Search among crystals of space group I4/mmm for a specified transverse speed of sound

A crystal with a transverse speed of sound of 2.4 km/s, within 0.1 km/s, was searched for among 9 crystals of space group I4/mmm. To this end, the transverse speed of sound was computed with UPET 0.3.1, using PET-OMAD-S, for one candidate at a time. The following table lists the candidates together with their mean nearest-neighbour distance, taken from earlier calculations.

\begin{tabular}{lr}
\hline
candidate & mean nearest-neighbour distance (Å) \\
\hline
NbW2 & 2.74 \\
SrRu2P2 & 2.50 \\
Al3InN4 & 2.05 \\
LaOs2Si2 & 2.56 \\
VAl3 & 2.64 \\
HfTa2C3 & 2.22 \\
Al2Cu & 2.60 \\
Ca2Bi & 3.23 \\
Sn4PbSe5 & 2.96 \\
\hline
\end{tabular}

For crystals of space group I4/mmm, earlier results indicate that the transverse speed of sound is mostly lower when the mean nearest-neighbour distance is larger. This relation was applied in selecting the candidates.

1. The calculation for VAl3, chosen as the first candidate, yielded 4.9 km/s.
2. Since the value exceeded the target, Sn4PbSe5, with a larger mean nearest-neighbour distance of 2.96 Å, was calculated next, yielding 1.8 km/s.
3. Since the value fell short of the target, NbW2, with a smaller mean nearest-neighbour distance of 2.74 Å, was calculated next, yielding 2.4 km/s.

This crystal is therefore the one that was sought, and the search was ended.